The aim is to find the shear strain between [110] and [001] at which La3AlC (Pm-3m) attains a mean nearest-neighbour distance of 2.7644 Å, to within 0.0004 Å. Calculations with LDA in CP2K provide the answer. Runs are available at 0, +1.2, +2.4 and +3.6 % and at no other settings.

A first run at +2.4 % returns 2.7674 Å.

The value lies above the target. One run alone does not reveal the direction, so we try +3.6 % next and obtain 2.7644 Å. This meets the target of 2.7644 Å within the tolerance, so no further runs are needed.